**Finding the pressure that gives YOF (R-3m) a set band gap**

For YOF (R-3m), we search for the pressure that brings the band gap to 6.85 eV. A result within 0.01 eV counts as a match. The method is HSE06, and the program is VASP 6.6.1. Before these calculations, the structures had been relaxed with a different method, PBEsol. The runs are limited to 0, 2.5, 5 and 10 GPa.

The first result, at 0 GPa, is 6.74 eV.

The search started at one end of the range, and the result was too low. That leaves only the settings on one side. I chose 5 GPa for the next run. The result was 6.80 eV.

We draw a straight line through the last two results. It meets the target at about 9.2 GPa. So we run at 10 GPa, the closest available setting, and get 6.86 eV.

This result is within the tolerance. The search took three runs in total.

Table of all runs, in the order they were carried out:

| pressure (GPa) | band gap (eV) |
|---|---|
| 0 | 6.74 |
| 5 | 6.80 |
| 10 | 6.86 |